Search over share of O replaced by N for a target gap between filled and empty levels of TiGe3O8 (C2/m)

For TiGe3O8 (C2/m), the share of O replaced by N was sought at which the gap between filled and empty levels equalled 0.69 eV to within 0.03 eV. The gap between filled and empty levels was calculated with PBEsol using GPAW. Runs were possible only at the following settings: 0, 4.17, 6.25 and 12.5 %.

At 4.17 %, the initial calculation yielded 0.77 eV.

This was higher than the target. A single result did not show in which direction to move, so the calculation was repeated at 0 %, which gave 1.67 eV.

The last step had gone in the wrong direction, so the next run was made on the other side, at 6.25 %. It gave 0.70 eV.

This value satisfied the tolerance set for the target, and the search finished after three runs in total.